We ask what strain along [0001] under uniaxial stress brings the transverse strain of HfTiNbN3 (P-3m1) to 0.458 %, allowing a deviation of 0.100 %. The answer is sought through calculations with PET-OMat-S in UPET 0.3.1. Runs are possible at no settings other than -3, -1.5, +1.5 and +3 %, so the question can be answered only to within the spacing of this set.

At −3 %, the starting point, the result is 1.056 %. It is known that a crystal that is stretched in one direction usually shrinks across it. With the current value too high, this fixes the side on which the search must continue, and the run with +1.5 % returned −0.521 %. Taking the last two results as lying on a straight line gives an estimate of about −1.3 % for the target. The closest setting available is −1.5 %, where the calculation gives 0.517 %. With this value inside the tolerance, the search comes to an end.